**Finding the pressure that gives LiGaSiO4 (C2/m) the minimum optical phonon frequency we want**

For LiGaSiO4 (C2/m), we look for the pressure that brings the minimum optical phonon frequency to 113 cm⁻¹, within 1 cm⁻¹. Each run uses PBEsol in VASP. Here the calculations cover 0, 4, 8 and 12 GPa and no other settings.

Running first at 0 GPa, we get 101 cm⁻¹. Starting at an end of the range, we get a value that is too low. That leaves one direction to search in. 8 GPa comes next and gives 113 cm⁻¹. That falls inside the tolerance around the target, and we are done after two runs.